Matching a required work function within a set of films that contain cadmium

Calculations with WC in SIESTA were run one candidate at a time to find which of 11 films that contain cadmium gives a work function of 4.536 eV within 0.050 eV. From earlier calculations, the mean nearest-neighbour distance was available for every candidate:

```
candidate         crystal structure                     film  mean nearest-neighbour distance (Å)
CaCdAu2(110)                      –   7 Å, Ca at the surface                                2.919
CaCd3Ag2Au6(110)                  –   7 Å, Ag at the surface                                2.853
Mg6CdPb(0001)                     –  10 Å, Pb at the surface                                3.088
CaMg2Cd3Au6(110)                  –   7 Å, Mg at the surface                                2.870
Mg6CdAu(0001)                     –  10 Å, Au at the surface                                2.954
Mg3Cd(0001)                       –  10 Å, Cd at the surface                                3.097
Cd3Ni2O5(110)                     –   9 Å, Ni at the surface                                1.991
CaIn2Cd3Au6(110)                  –   7 Å, In at the surface                                2.915
In2CdSn3(010)                     –  10 Å, Cd at the surface                                3.095
Mg6CdPd(0001)                     –  10 Å, Pd at the surface                                2.898
Cd4PbS5(010)                   C2/m                    5.8 Å                                2.654
```

Among films that contain cadmium, earlier data showed mean nearest-neighbour distance and work function mostly moving in opposite directions: a larger mean nearest-neighbour distance usually meant a smaller work function. Candidates were picked accordingly.

Run one was done for In2CdSn3(010) and gave 3.896 eV.

Since the value fell short of the target, CaCd3Ag2Au6(110) was chosen for its smaller mean nearest-neighbour distance of 2.853 Å. The result was 4.510 eV.

This crystal fulfilled the target, 4.536 eV, and the search ended after two runs.